# Target uniaxial stress of Li2InPd (F-43m) and the strain along [111] under uniaxial stress that yields it

This section determines the strain along [111] under uniaxial stress that gives Li2InPd (F-43m) a uniaxial stress of −1.039 GPa, within 0.200 GPa, from PBE calculations in GPAW. The available settings are limited to -2, -1, +1 and +2 %.

We start at −2 % and obtain −1.971 GPa. So far the result is too low. From physics, more stretching needs more tensile stress. This points to −1 %, and the run gives −0.934 GPa. This value is within the tolerance, which ends the search. We interpolate between the calculated points and find that exactly −1.039 GPa lies near −1.10 %.